## Finding the shear strain between [001] and [110] that gives SnS2 (Fd-3m) a chosen minimum direct gap

We want to find the shear strain between [001] and [110] at which SnS2 (Fd-3m) has a minimum direct gap of 2.103 eV, with a tolerance of 0.008 eV. To do this, we run TASK calculations in GPAW at several settings. Before these calculations, the structures had been relaxed with another method, HSE06. Keep in mind that the search is limited to the settings 0, +1.2, +2.4 and +3.6 %, because runs can only be carried out at these.

At +1.2 %, the starting point, the calculation yields 2.157 eV. This is too high, and a single run does not tell us which way to go. So we make a second run, at +2.4 %, which gives 2.104 eV. The value is within the tolerance, which completes the search after two runs.